**The Debye temperature we want: a search through crystals of three elements**

You want to know which of 12 crystals of three elements comes to a Debye temperature of 585.4 K, give or take 10.0 K. I work through them one at a time with LDA in SIESTA.

For each candidate, the mean atomic mass is already known. The table gives it.

```
candidate     structure  mean atomic mass (u)
Pb2TeSe          P4/mmm                   155
Nb3RuO8            Immm                    42
Mg3CuO4           Pm-3m                    25
AlGaS3              R-3                    39
Al3As2P           I-4m2                    44
GaInSb2             R3m                   107
NaLi5P2            P3m1                    15
YPdBi      half-Heusler                   135
Ba3SrF8           Pm-3m                    54
NaLiSe           P4/nmm                    36
In2AsP              R3m                    84
NbNiSi     half-Heusler                    60
```

For crystals of three elements, earlier results show the Debye temperature mostly falling as the mean atomic mass rises. I use this to pick the next candidate. First comes NaLiSe. Its Debye temperature is 319.1 K. The result falls short, so a crystal with a lower mean atomic mass comes next. For NaLi5P2 (15 u) I get 578.3 K. This lies within the tolerance, so the search ends with this crystal after two runs.